We want to find the biaxial strain in the (001) plane at which the minimum direct gap of SnO2 (rutile) comes to 0.519 eV, to within 0.010 eV, and use PBE+D3(BJ) calculations in CP2K for this purpose. It is worth keeping in mind that the runs are limited to a fixed set of settings, namely -1, 0, +1 and +2 %.

A first calculation at 0 % yields 0.434 eV. That is too low, and a single run does not show which way to move, so a second run follows at +1 %. It gives 0.355 eV. The linear estimate from the last two runs is about −1.1 %. The nearest available setting is −1 %, and there the value is 0.522 eV. This agrees with the target within the tolerance, which concludes the search.